Data for BaPb3 (R-3m): mean nearest-neighbour distance against biaxial strain in the (0001) plane

The biaxial strain in the (0001) plane at which the mean nearest-neighbour distance of BaPb3 (R-3m) comes to 3.349 Å, within 0.001 Å, is sought. Calculations were performed with PBEsol in Quantum ESPRESSO 7.5. No settings other than -2.25, -1.5, -0.75 and 0 % were considered in the calculations.

First, a run at 0 % is performed, giving 3.368 Å. The next run used -0.75 %, which gave 3.362 Å. This setting was chosen on the side indicated by physics, since stretching a crystal usually moves its atoms apart and the preceding value was too high. A straight line through the last two runs reaches the target at about -2.38 %. The nearest available setting is -2.25 %, which gives 3.349 Å. The deviation from the target is within the tolerance. The search was therefore closed.